### TiO2 (P3_221): the biaxial strain in the (0001) plane for a given minimum optical phonon frequency

This search looks for the biaxial strain in the (0001) plane that gives TiO2 (P3_221) a minimum optical phonon frequency of 29 cm⁻¹ ± 1 cm⁻¹. The runs are made with PET-OMAD-S in UPET. Runs are possible only at -0.8, 0, +0.8 and +1.6 %.

The first run, at 0 %, gives 32 cm⁻¹. The result is too high, and one run cannot show the direction. So the next run is at −0.8 %, which gives 29 cm⁻¹. The target is met at −0.8 %, with 29 cm⁻¹. That took two runs.